At which biaxial strain in the (001) plane does the volume per atom of TaWMo2 (P2/m) come to 15.85 Å³, within 0.04 Å³? This is determined with EAM in LAMMPS 22 Jul 2025. Calculations are available for -2, -1, 0, +1 and +2 % only.

The search is started at 0 %, which gives 16.23 Å³. So far the value is too high. -1 % is tried next, since stretching a crystal usually gives it more volume. It gives 16.05 Å³. Linear estimation from the last two results gives about -2.1 %. At -2 %, the nearest setting available, 15.87 Å³ is obtained. This is within the tolerance, and the search is ended.